This section searches for the biaxial strain in the (001) plane that brings the mean nearest-neighbour distance of FeRu2Sn (Heusler) to 2.6886 Å, to within 0.0008 Å, using SevenNet-l3i5 calculations in SevenNet. Runs are possible at -2.4, -1.2, 0, +1.2 and +2.4 %, and not at any setting in between.

The search starts at 0 %, with a result of 2.6763 Å. It is known that stretching a crystal usually moves its atoms apart. As the value obtained so far is too low, the search moves to +1.2 %, and the result there is 2.6814 Å. A linear estimate from the last two results places the target near +2.9 %, so the next run is at +2.4 %, the closest setting. It gives 2.6890 Å. Since this falls within the tolerance, the search is complete after three runs.